The question for TiNiGe (half-Heusler) is which strain along [111] under uniaxial stress gives a minimum direct gap of 1.506 eV within 0.007 eV. Runs with r2SCAN in the unnamed plane-wave code settle it. Calculations can be done at 0, +0.8, +1.6 and +2.4 % only, which sets the resolution of the answer.

A first run at 0 % yields 1.651 eV. Run one was made at the edge of the available settings. Its value was too high, which leaves settings on one side only. Setting +0.8 % comes next and gives 1.604 eV.

The straight line through the last two results meets the target at roughly +2.47 %. Running at the nearest setting, +2.4 %, gives 1.509 eV. With this, the target is met and the search is complete.